At which biaxial strain in the (001) plane does the density of InCuAgIr (Pmmm) reach 13.031 g/cm³, within 0.010 g/cm³? We answer this with calculations using PET-MAD-S 1.6 in UPET. We can only run the calculations at the following settings: -2.25, -1.5, -0.75 and 0 %. Values in between are not available.

For a start, we try 0 %, which gives 12.770 g/cm³. The value so far is too low. Since stretching a crystal usually lowers its density, the next run uses -0.75 %, and it gives 12.850 g/cm³. Following a straight line through the last two runs, the target should be at about -2.45 %. So we try -2.25 %, the nearest available setting, and get 13.032 g/cm³. That is close enough to the target of 13.031 g/cm³, so the search stops here after three runs.